Looking for an electron affinity of 5.308 eV within 0.050 eV among 13 sheets that contain selenium, calculating one candidate at a time with PBEsol+D3(BJ) in GPAW. The structures used here were relaxed with r2SCAN+D3(BJ) first.

Earlier calculations give the band gap for all candidates, collected in this table.

```
candidate           form  band gap (eV)
GaIn5Se4S2  single layer            1.5
InSe        single layer            1.5
Sb2Te2Se    single layer            0.6
AlSe            4 layers            1.2
Bi2Se3          3 layers            0.5
BiSb3Se6    single layer            0.6
SnSe2           4 layers            0.7
Ga3InSe4        2 layers            1.3
In2SeS          2 layers            1.2
Sn3Se2S4    single layer            1.0
GaSe            3 layers            1.3
Sn2Se3S         2 layers            0.7
As2Se3      single layer            0.7
```

In earlier results for sheets that contain selenium, those with a larger band gap mostly showed a smaller electron affinity. So we lean on the band gap when choosing.

First candidate: InSe, with an electron affinity of 4.427 eV. That falls short. Trying a smaller band gap with Sn3Se2S4 (1.0 eV) gives 5.233 eV. Too low, so we chose SnSe2, with a smaller band gap of 0.7 eV. It gives 5.337 eV. That matches 5.308 eV within the tolerance, so this is our crystal.